The aim is to determine the thickness of a film with (0001) faces at which the mean nearest-neighbour distance of Sc2O3 (P-3m1) reaches 2.109 Å to within 0.001 Å. The question is addressed through calculations with PBEsol in the unnamed code. Runs were possible at 5.5, 11.1, 16.6 and 22.2 Å only, and the discussion below is confined to these settings.

Beginning at 16.6 Å, the first run returns 2.098 Å. As the value falls short of the target and the direction of change is not yet known, a second run is carried out at 22.2 Å. It gives 2.096 Å.

Because the direction of the last step was wrong, the following run is placed at 11.1 Å, on the other side, and yields 2.101 Å. Since the direction was correct but the step too small, the search proceeds further, to 5.5 Å, where the value is 2.109 Å. This is sufficiently close to the target value of 2.109 Å, and the search ends here.